Which of 14 gallium-doped crystals has a maximum gap near the Fermi level of 3.511 eV, within 0.200 eV, was determined by calculating the maximum gap near the Fermi level of the candidates one by one with PBE in Quantum ESPRESSO 7.5.

Values of the change in volume per atom are available from earlier calculations for all candidates and are collected in the following table.

```
candidate   crystal structure                                                                defect  change in volume (%)
ZnSiN2                    R3m  Ga-doped, −1.6% biaxial strain in the (0001) plane, cell of 28 atoms                 0.579
Hf2SiSnO8               I-4m2                                            Ga-doped, cell of 48 atoms                 1.383
Al2AsP                    R3m                                            Ga-doped, cell of 32 atoms                 0.055
SiGeO4                    I-4                                            Ga-doped, cell of 30 atoms                 2.344
ZnCd3Te3Se                R3m                                            Ga-doped, cell of 32 atoms                -0.023
SiC                      R-3m                                            Ga-doped, cell of 28 atoms                 0.961
Si3Ge                    R-3m                                            Ga-doped, cell of 32 atoms                 0.099
Si5Ge                    Imm2                                            Ga-doped, cell of 30 atoms                 0.472
MgZn5O6                    Cm                                            Ga-doped, cell of 24 atoms                 1.101
Si5GeN8                   I-4                                            Ga-doped, cell of 28 atoms                 2.251
MgZn4O5                    Cm                                            Ga-doped, cell of 30 atoms                 0.753
ZrHfSi2O8                 I-4                                            Ga-doped, cell of 24 atoms                 2.799
Zn3CdS4                 P-43m                                            Ga-doped, cell of 32 atoms                 1.570
GeSiC2                    R3m                                            Ga-doped, cell of 28 atoms                 0.964
```

For gallium-doped crystals, earlier results indicate that the maximum gap near the Fermi level is mostly larger when the change in volume per atom is larger. This relation was applied in selecting the candidates. Initially, Ga-doped GeSiC2 was calculated, and its maximum gap near the Fermi level was found to be 0.271 eV. The result lay below the target. Accordingly, a candidate with a larger change in volume per atom was selected, namely Ga-doped ZrHfSi2O8 (2.799 %), which gave 4.304 eV. According to a linear estimate, the target corresponded to a change in volume per atom of about 2.438 %. The next candidate was Ga-doped SiGeO4 (2.344 %), which gave 4.367 eV. The result for Ga-doped SiGeO4 moved away from the target, contrary to the rule of thumb, which indicates that the change in volume per atom is not the only factor. The search was nevertheless continued. As the value was too high, Ga-doped Zn3CdS4 was taken next because of its smaller change in volume per atom of 1.570 %. A value of 1.457 eV was obtained. Fitting a straight line to the last two results pointed to a change in volume per atom of about 2.116 %. Next was Ga-doped Si5GeN8, with 2.251 %, the nearest available. Result: 3.448 eV. This crystal matches the target of 3.511 eV within the tolerance and was accordingly taken as the result of the search.